This section asks one question. What pressure gives SbI3 (R-3) a band gap of 1.53 eV, within 0.02 eV? Runs with LDA in FLEUR MaX-R8.1 settle it. All structures were first relaxed with PBE+D3(BJ). The calculations here used those structures. The calculations can be done at 0, 2, 4 and 8 GPa only.

The search begins at 4 GPa, with a result of 1.70 eV.

This is too high. One run does not show which way to go. So a second run is made at 0 GPa. It gives 1.92 eV.

A straight line through the last two runs reaches the target at about 7.1 GPa. The nearest available setting is 8 GPa. It gives 1.54 eV.

The result lies within the tolerance. No further runs are needed.

The runs are collected below in the order in which they were done.

```
pressure (GPa)  band gap (eV)
4                        1.70
0                        1.92
8                        1.54
```